## Setting the band gap of Ge4Te3Se (Pm) by varying the strain along [100] under uniaxial stress

We search for the strain along [100] under uniaxial stress at which the band gap of Ge4Te3Se (Pm) equals 0.268 eV within 0.007 eV, using evGW0@r2SCAN in VASP. The structures used here come from an earlier relaxation with r2SCAN+rVV10. Runs can only be done at -1.6, -0.8, 0, +0.8 and +1.6 %. Nothing in between is available.

The search begins at +1.6 %, with a result of 0.173 eV.

Run 1 was at an end of the available range. The value was too low. The search continues on the one remaining side. Setting 0 % gives 0.231 eV.

The linear estimate from the last two runs puts the target near −1.02 %. We run at −0.8 %, the closest setting, and obtain 0.265 eV.

This meets the tolerance, which ends the search after three runs.